Selection of a crystal with a required mean nearest-neighbour distance from crystals of space group C2/m

This entry records the search for a crystal, among 8 crystals of space group C2/m, with a mean nearest-neighbour distance of 3.0131 Å, within 0.0400 Å. The mean nearest-neighbour distance is calculated with CHGNet 0.3.0+D3(BJ) in the chgnet package, one candidate at a time. For all candidates, the mean atomic mass is available in advance, as shown below.

| candidate | mean atomic mass (u) |
|---|---|
| Al2S3 | 30 |
| Al2O3 | 20 |
| ScInO3 | 42 |
| Sc2Ge2O7 | 32 |
| Al2Se3 | 58 |
| Ba3Cd2As4 | 104 |
| HfTiO4 | 48 |
| BiSbTe3 | 143 |

In earlier results for crystals of space group C2/m, those with a higher mean atomic mass have, for the most part, a larger mean nearest-neighbour distance. The selection of candidates takes this into account.

The first candidate is Sc2Ge2O7, whose mean nearest-neighbour distance comes out as 1.8148 Å.

This lies below the target. With its higher mean atomic mass of 143 u, BiSbTe3 is calculated next and gives 3.0396 Å.

This lies within the tolerance around the target of 3.0131 Å, so this crystal is the one sought. The search required two runs.